Determination of the biaxial strain in the (100) plane at which GaNi5P (P4/mmm) attains a given mean nearest-neighbour distance

Calculations with LDA in CP2K 2026.2 are used to determine the biaxial strain in the (100) plane at which the mean nearest-neighbour distance of GaNi5P (P4/mmm) equals 2.264 Å, within 0.001 Å. Calculations can be carried out at the following settings only: -1.6, -0.8, 0, +0.8 and +1.6 %.

The first run, at +1.6 %, gives 2.280 Å. It is known that stretching a crystal usually moves its atoms apart. With the current value too high, the setting is therefore moved to 0 %, and 2.275 Å is obtained. The change was in the right direction but too small. A run at -1.6 %, further along, yields 2.253 Å. Drawing a straight line through the two most recent results places the target at about -0.80 %. The calculation is carried out at -0.8 %, the setting closest to this, giving 2.264 Å. Since this lies within the tolerance, no further run is needed.